Problem: which of the 14 crystals of space group P-3m1 has a transverse speed of sound of 3.5 km/s, to within 0.1 km/s? The transverse speed of sound is calculated with PET-MAD-S 1.6 in UPET 0.3.1, one candidate at a time. The following table lists the mean nearest-neighbour distance for each candidate, taken from earlier calculations.

| candidate | mean nearest-neighbour distance (Å) |
|---|---|
| NaLiV2O4 | 2.036 |
| HfTa2N3 | 2.208 |
| TaMo2 | 2.754 |
| Ag3Bi2PSe6 | 2.831 |
| NbMo2 | 2.759 |
| Al2W4CN | 2.310 |
| SiC5 | 1.584 |
| CsRe2BiO8 | 1.936 |
| SiSn5 | 2.724 |
| Mg3Pd2 | 2.690 |
| Hf2TaC3 | 2.272 |
| Nb2Mo | 2.804 |
| Zr3Mo3C2N4 | 2.257 |
| Ba3HfSn2O9 | 2.240 |

Earlier results suggest that, for crystals of space group P-3m1, a larger mean nearest-neighbour distance usually comes with a lower transverse speed of sound, so we choose accordingly.

The first candidate is Nb2Mo. Its transverse speed of sound comes out at 2.1 km/s.

Too low, so Mg3Pd2 is tried next, with its smaller mean nearest-neighbour distance of 2.690 Å. Result: 2.4 km/s.

A linear estimate from the last two results gives a mean nearest-neighbour distance of roughly 2.272 Å. The closest remaining candidate is Hf2TaC3, at 2.272 Å, which gives 3.5 km/s.

This crystal therefore meets the requirement, which ends the search.